Calculations with HSE06 in VASP serve to find the strain along [100] under uniaxial stress at which the minimum direct gap of WPbO4 (P2_1/c) equals 3.61 eV within 0.01 eV. Structural relaxation had been carried out separately, with PBE. Runs could be performed at -0.5, 0, +0.5 and +1 % and at no other settings.

The initial run at 0 % yields 3.64 eV.

This is too high, and a single run does not show which way to go, so a second run is made at −0.5 %. It gives 3.61 eV.

With this value inside the tolerance, no further runs are needed.